We want the lattice parameter a of ZrIn2S2N2 (P-6m2) to be 3.538 Å, within 0.004 Å. The question is which pressure gives this. Calculations with SevenNet-l3i5 in SevenNet 0.13.0 answer it. Calculations are available only at 0, 2, 4 and 8 GPa.

The first setting is 0 GPa. The value there is 3.576 Å.

We have a value that is too high. It is known that pressure usually shortens the lattice parameters. This points to 2 GPa as the next setting. That run gives 3.556 Å.

Fit a straight line to the last two points. The target falls at about 3.8 GPa. So the next run is at 4 GPa. It gives 3.538 Å.

That is within the tolerance, and no further run is needed.